Aim: find the pressure at which ZnCu2GeSe4 (I-42m) has a volume per atom of 20.2 Å³, within 0.1 Å³. Calculations with PET-MAD-S 1.6 in UPET. Settings that can be run are limited to 0, 2, 4 and 6 GPa.

Run 1, at 4 GPa, gives 20.7 Å³. Current value: too high. Since pressure lowers the volume per atom, the next setting is 6 GPa. Result: 20.2 Å³. The target was 20.2 Å³, and this result is within tolerance. Done.